### Finding the thickness of a film with (110) faces that gives AlCoAg (I4mm) a chosen density of states near the Fermi level

At which thickness of a film with (110) faces does the density of states near the Fermi level of AlCoAg (I4mm) equal 0.929 states/eV per atom, within 0.010 states/eV per atom? Calculations with PBEsol in VASP settle it. Settings are fixed in advance. They are 6.1, 8.2, 10.2 and 12.2 Å, and runs are possible at these only.

At 8.2 Å, the first calculation gives 0.819 states/eV per atom.

The value is too low. With only one run, the right direction is unclear. The second run, at 12.2 Å, gives 0.669 states/eV per atom.

Wrong direction. The next run goes to the other side, at 6.1 Å. It gives 0.929 states/eV per atom.

This lies within the tolerance. The search took three runs.